The question was which share of Nb replaced by Ta brings the mean nearest-neighbour distance of NbP (I4_1md) to 2.5248 Å, give or take 0.0008 Å. I answered it with PET-MAD-S 1.6+D3(BJ) runs in UPET. The calculations can only be done at 0, 25, 50, 75 and 100 %, so those are the values to pick from.

The starting point was 25 %, which gave 2.5226 Å.

That is too low. One run doesn't tell which way to go, so I ran a second one at 50 %. It gave 2.5181 Å.

That went the wrong way. So I tried 0 %, on the other side. It gave 2.5267 Å.

I could not reach 2.5248 Å. The neighbouring settings 0 % and 25 % bracket it, but both results are outside the tolerance. 0 % is closest, with 2.5267 Å. A straight line between them crosses the target near 12 %.